Which of 9 crystals that contain cobalt has a density of states near the Fermi level of 0.474 states/eV per atom, within 0.020 states/eV per atom? We calculate the density of states near the Fermi level candidate by candidate with PBE in VASP 6.6.1. We take the crystal structures as relaxed with PBEsol and do not relax them again. The following table gives the known mean atomic mass of each candidate:

```
candidate  structure  mean atomic mass (u)
Al2CoRu       P4/mmm                 53.49
Al2CoRh         C2/m                 53.95
CoNiPd          P3m1                 74.68
Fe5CoNiPt     P4/mmm                 73.99
MnFe4Co3      P4/mmm                 56.89
TiCoNiSi6       Imm2                 37.11
Ta2CoCu       P4/mmm                121.09
Al2CoNi       P4/mmm                 42.90
Co2NiCu       I4/mmm                 60.03
```

Earlier results for crystals that contain cobalt show that those with a higher mean atomic mass mostly have a higher density of states near the Fermi level. This guides the choice of the next candidate. We start with CoNiPd. The calculation gives 1.191 states/eV per atom. This is too high, so we take a crystal with a lower mean atomic mass next: TiCoNiSi6, whose mean atomic mass is 37.11 u. It gives 0.476 states/eV per atom. This crystal is the one the search looks for, and the search ends after two runs.